Here the candidates are 10 crystals that contain antimony, and the target is a longitudinal speed of sound of 5.480 km/s within 0.100 km/s. We compute it with PBEsol in VASP 6.6.1 for one crystal at a time. The mean nearest-neighbour distance of every candidate is already known from previous calculations. The values are collected here:

| candidate | mean nearest-neighbour distance (Å) |
|---|---|
| Mg2NiAgSb2 (P-4m2) | 2.649 |
| Mg4AgAu3Sb4 (P-43m) | 2.775 |
| Al4Sb3As (P-4m2) | 2.603 |
| NaIn3Sb2Te2 (P-4m2) | 2.845 |
| TaFeSb (half-Heusler) | 2.550 |
| Cs5Sr2Sb3 (I4/mmm) | 3.678 |
| Al4Sb2AsP (I-4) | 2.468 |
| Al2Ga2Sb3P (P-4m2) | 2.566 |
| CuPdSb2 (P-3m1) | 2.673 |
| K2TaSbO6 (P4/mmm) | 2.153 |

For crystals that contain antimony, earlier results suggest a simple rule: a larger mean nearest-neighbour distance usually means a lower longitudinal speed of sound. We let this rule steer the search.

Our first candidate, Al2Ga2Sb3P, gives 4.701 km/s.

With the value too low, the next choice is Al4Sb2AsP, which has a smaller mean nearest-neighbour distance of 2.468 Å and gives 5.438 km/s.

So this is the crystal we were looking for.